Finding the thickness of a film with (010) faces that gives NbMo (Cmmm) a target density of states near the Fermi level

For NbMo (Cmmm), we search for the thickness of a film with (010) faces that gives a density of states near the Fermi level of 1.273 states/eV per atom within 0.030 states/eV per atom, using PBEsol in GPAW. A run is possible at 4.5, 9.1, 13.6 and 18.2 Å, and at no setting in between or beyond.

At 18.2 Å, the first calculation yields 0.767 states/eV per atom. A value that is too low at the outermost setting leaves only one direction open. The search therefore tries 13.6 Å next and obtains 0.800 states/eV per atom. That step points the right way but falls short, so we go further, to 9.1 Å, which yields 0.902 states/eV per atom. The direction is right but the step is too small. A run further on, at 4.5 Å, gives 1.283 states/eV per atom. This value falls within the tolerance of the target, so the search ends here after four runs.